Among 9 gallium-doped crystals, a crystal with a change in volume per atom of 0.9 % (tolerance 0.1 %) was sought. Each candidate was calculated in turn with r2SCAN in VASP. Values of distance to the site's neighbours for all candidates, taken from previous calculations, were as follows.

| candidate | crystal structure | defect | mean distance to neighbours (Å) |
|---|---|---|---|
| SiGe2Pb | Pmm2 | Ga-doped, cell of 32 atoms | 2.4403 |
| Si7Ge6C | R3 | Ga-doped, cell of 28 atoms | 2.4064 |
| CdSnSe2 | P4/mmm | Ga-doped, cell of 32 atoms | 3.0270 |
| TiAlRu2 | Heusler | Ga-doped, cell of 32 atoms | 2.6298 |
| Mg4Si2GeSnN8 | P1 | Ga-doped, cell of 32 atoms | 1.9322 |
| Ni2MoSi3 | R3m | Ga-doped, cell of 24 atoms | 2.3832 |
| ScTaSi2O8 | I-4m2 | Ga-doped, cell of 36 atoms | 1.7956 |
| Si2SnN4 | Pm | Ga-doped, cell of 28 atoms | 1.8766 |
| In6As5N | P31m | Ga-doped, cell of 36 atoms | 1.9828 |

The candidates were ordered using a trend found in earlier results for gallium-doped crystals: those with a larger distance to the site's neighbours mostly had a smaller change in volume per atom. Ga-doped Si7Ge6C was calculated first. Its change in volume per atom came out at 0.4 %. To bring the value up, a smaller distance to the site's neighbours was needed. Ga-doped Ni2MoSi3, at 2.3832 Å, was calculated and returned 0.9 %. The requirement was met, and no further crystals were examined.